Target maximum zone-centre phonon frequency without LO shift: a search through crystals of space group P-4m2

Which of 8 crystals of space group P-4m2 reaches a maximum zone-centre phonon frequency without LO shift of 439.8 cm⁻¹? A deviation of up to 20.0 cm⁻¹ is accepted. The candidates are calculated one after the other, using PET-OMAD-S in UPET 0.3.1.

For each candidate, the volume per atom was calculated earlier. The table below collects these values.

| candidate | volume per atom (Å³) |
|---|---|
| GePbC2 | 14.767 |
| Cd2TeS | 29.201 |
| ZnCdO2 | 13.800 |
| SnPbC2 | 17.029 |
| Si5Sn3 | 24.988 |
| Al4AsP3 | 21.039 |
| Hg4Te3Se | 33.144 |
| SiPbC2 | 13.761 |

For crystals of space group P-4m2, earlier results link the volume per atom to the maximum zone-centre phonon frequency without LO shift. A larger volume per atom mostly means a lower maximum zone-centre phonon frequency without LO shift. Candidates are chosen accordingly.

First, GePbC2 is tried. Its maximum zone-centre phonon frequency without LO shift is 638.8 cm⁻¹. Since the value is too high, Si5Sn3 follows. Its volume per atom of 24.988 Å³ is larger. The calculation gives 428.1 cm⁻¹. The condition is fulfilled by this crystal. No further candidates are examined.